Using PBEsol in VASP 6.6.1, we calculate the in-plane stress of CrN (I4/mmm) at several values of the biaxial strain in the (001) plane until it reaches 4.7 GPa, within 0.6 GPa. Here the available settings are -1, -0.5, +0.5 and +1 %, and results exist for no others.

At +1 %, the first run gives a value of 6.3 GPa. As the value we have is too high, we use the fact that more stretching needs more tensile stress to decide where to go next. This points to −0.5 %, for which the calculation gives −3.5 GPa. Since the results at −0.5 % and +1 % bracket the target, we choose +0.5 %, which lies between them, and obtain 3.3 GPa. Since no further setting lies between +0.5 % and +1 %, and neither of their results is within the tolerance of the target, no setting satisfies the condition. The closest is +0.5 %, which gives 3.3 GPa. Linear interpolation between the two results suggests that 4.7 GPa would be met at about +0.73 %.